At which biaxial strain in the (0001) plane does the band gap of GaAlP2 (R3m) reach 1.1 eV, within 0.1 eV? Calculations with PBEsol in Quantum ESPRESSO 7.5 answer this. The available settings are 0, +1.5, +3 and +4.5 %. Runs at other settings are not possible.

At 0 %, the first calculation gives 1.5 eV.

The value from the first run, made at an end of the range, is too high. The settings left all lie on one side. The next run uses +3 % and yields 1.1 eV.

The result lies within the tolerance of the target, and the search stops after two runs.